### CsCl (rock salt): finding the pressure that gives the wanted lattice parameter a

For CsCl (rock salt), which pressure gives a lattice parameter a of 6.822 Å? A result within 0.020 Å counts. We find out with PBE+D3(BJ) in Quantum ESPRESSO. Keep the available settings in mind. They are 0, 1, 2, 3 and 4 GPa, and nothing in between.

We start at 0 GPa. The result is 6.964 Å. The last value was too high. Since pressure usually shortens the lattice parameters, the right move is toward 1 GPa. The result there is 6.824 Å. The search ends here, after two runs, since this result meets the target within the tolerance.